Among 11 crystals of space group Cmmm, one is sought whose maximum atomic spin moment equals 3.241 μB, to within 0.100 μB. Candidates are calculated one after another with LDA, using GPAW. Prior to these calculations, the structures were relaxed with PBEsol.

The densities of states near the Fermi level of the candidates are known from previous calculations and are given below.

```
candidate  DOS within 0.2 eV of the Fermi level (states/eV per atom)
Fe3Co                                                            1.1
MnPd5                                                            1.3
MnCo2Pt5                                                         1.2
Mn2AlB2                                                          0.7
HfVSe4                                                           0.7
MnNi5                                                            1.4
Mn2GaB2                                                          0.7
MnPt5                                                            1.1
MnCo2Ni5                                                         1.3
AlFe2B2                                                          0.6
NbVSe4                                                           0.8
```

The choice of candidates rests on earlier findings for crystals of space group Cmmm, according to which their densities of states near the Fermi level and maximum atomic spin moments mostly increase together.

1. For MnPd5, the first candidate, the maximum atomic spin moment is found to be 3.608 μB.
2. Because this value is above the target, the next calculation concerns MnCo2Pt5, whose density of states near the Fermi level is lower, at 1.2 states/eV per atom. It returns 3.220 μB.

The value lies within the tolerance of the target, and the crystal sought has been identified after two runs.